The aim is to find the biaxial strain in the (010) plane at which ZrSnO4 (Cmmm) has a band gap of 2.485 eV, to within 0.030 eV. Calculations use PBEsol in Quantum ESPRESSO. Calculations can be done at -3, -2, -1 and 0 % only, which sets the resolution of the answer.

At 0 %, the first result is 2.151 eV. Run one was made at the edge of the available settings. Its value was too low, which leaves settings on one side only. Setting -1 % comes next and gives 2.296 eV. The straight line through the last two results meets the target at roughly -2.3 %. Running at the nearest setting, -2 %, gives 2.433 eV. The last step went the right way but not far enough, so we continue to -3 %. It gives 2.560 eV. The search ends without a match. Settings -3 % and -2 % are neighbours, and their results enclose 2.485 eV, yet both fall outside the tolerance. Closest is -2 % at 2.433 eV. Linear interpolation puts the target near -2.4 %.